Search over share of Hf replaced by Si for a target lattice parameter b of Hf3GeO8 (C2/m)

At which share of Hf replaced by Si does the lattice parameter b of Hf3GeO8 (C2/m) reach 6.0657 Å, within 0.0400 Å? MACE-MPA-0+D3(BJ) calculations in MACE answer this. Only 0, 33.3, 66.7 and 100 % are available as settings for the runs.

At 0 %, the first result is 6.2974 Å.

The first run used an end setting of the range and its result was too high, so only settings on one side remain. The next is 33.3 %, which gives 6.0903 Å. The result is close enough to 6.0657 Å, and the search ends here.